A target transverse speed of sound among crystals that contain aluminium

The candidates are 16 crystals that contain aluminium. The goal is a transverse speed of sound of 4.2 km/s, within 0.1 km/s. Each candidate is calculated separately with SevenNet-0 in SevenNet. The search uses the known mean atomic mass of each candidate, given below.

```
candidate             mean atomic mass (u)
LaYAl2O6 (P-3m1)                      37.8
Al5NiCu4 (C2/m)                       44.8
Al5Ni3Cu2 (C2/m)                      43.8
NaLiAl2Si4O12 (C2)                    19.4
PrAl2Ag2 (P4/nmm)                     82.1
MnAlInCu (P4mm)                       65.1
Al3BiO6 (R3)                          38.6
Al5CoCuPt2Ir (Pm)                     84.0
Mg4ScAlO7 (P6_3/mmc)                  21.6
ZnAl3FeNi3 (P4mm)                     47.3
ScAlN2 (P4/mmm)                       25.0
CaAl2SnO6 (R-3)                       30.9
Zr4AlPb (P-6m2)                       99.8
Al8SbP7 (Cm)                          34.7
HfAlC2 (R-3m)                         57.4
Al3In3Sb2As3P (P31m)                  77.1
```

Among crystals that contain aluminium, a higher mean atomic mass mostly goes with a lower transverse speed of sound. The search uses this to choose the next candidate. The first candidate is ZnAl3FeNi3. Its transverse speed of sound comes out as 2.8 km/s. The result lies below the target. The search moves to a lower mean atomic mass. The next candidate is Mg4ScAlO7, with 21.6 u. It yields 4.3 km/s. This crystal meets the tolerance. The search among candidates is complete.